Target volume per atom of SiGeSn2 (Pmm2): scan over share of Sn replaced by Pb

Calculations with LDA in CP2K 2026.2 were run for SiGeSn2 (Pmm2) to find the share of Sn replaced by Pb giving a volume per atom of 26.4 Å³, within 0.1 Å³. Runs could be carried out only at 0, 25, 50 and 100 %.

The first run, at 50 %, gave 27.3 Å³.
The value was above the target. Since a single run gave no direction, we tried 25 % next, which gave 26.8 Å³.
A straight line through the last two runs reached the target at about 5 %. The nearest available setting was 0 %, which gave 26.4 Å³.
This was within the tolerance, and the search ended there.